Calculations with PBEsol0 in VASP 6.6.1 are used to search 13 crystals of four elements for a minimum direct gap of 3.225 eV, within 0.200 eV. One candidate is calculated at a time. All crystal structures had been relaxed with PBEsol before the present calculations were made. The mean atomic mass of each candidate is already known and is listed below.

| candidate | structure | mean atomic mass (u) |
|---|---|---|
| YScInN3 | P3m1 | 48.5 |
| Sr2TiSnO6 | P4/mmm | 43.8 |
| NaLiNb2O6 | R3 | 31.2 |
| AlGaSbP | P3m1 | 62.4 |
| Sc2AlInN4 | P4/mmm | 36.0 |
| Y2ScBiO6 | R3 | 52.8 |
| Ba2ScNbO6 | Fm-3m | 50.9 |
| Zn5TeSe2S2 | I-4m2 | 67.7 |
| VCdAsO6 | P-1 | 37.1 |
| YGa2InO6 | R3 | 43.9 |
| Cs2GeSnI6 | P4/mmm | 121.9 |
| TiSnPb2O6 | P4/mmm | 67.7 |
| AlAgSeS | Cc | 61.5 |

Among crystals of four elements, a higher mean atomic mass has in earlier results mostly gone with a smaller minimum direct gap. The choice of candidates is guided accordingly. The first candidate is Zn5TeSe2S2, whose minimum direct gap comes out as 2.753 eV. Since the result falls short of the target, the next candidate should have a lower mean atomic mass. This is AlAgSeS (61.5 u), which gives 3.228 eV. The search is therefore complete, with this crystal as the result after two runs.